The pressure at which Co3PdPt2O6 (C2/m) attains a specified lattice parameter c

The lattice parameter c of Co3PdPt2O6 (C2/m) is to be brought to 6.1236 Å, within 0.0040 Å, by adjusting the pressure. All runs use PET-OMat-S in UPET. Only the settings 0, 4, 8 and 16 GPa are accessible to the calculations.

At 0 GPa, the initial calculation yields 6.2022 Å.

At this stage the result is too high. It is known that pressure usually shortens the lattice parameters. The search therefore moves to 8 GPa, where the value is 6.1575 Å.

The straight line through the previous two results meets the target at about 14.1 GPa. Taking the nearest available setting, 16 GPa, the value obtained is 6.1216 Å.

With this result inside the tolerance, the search stops.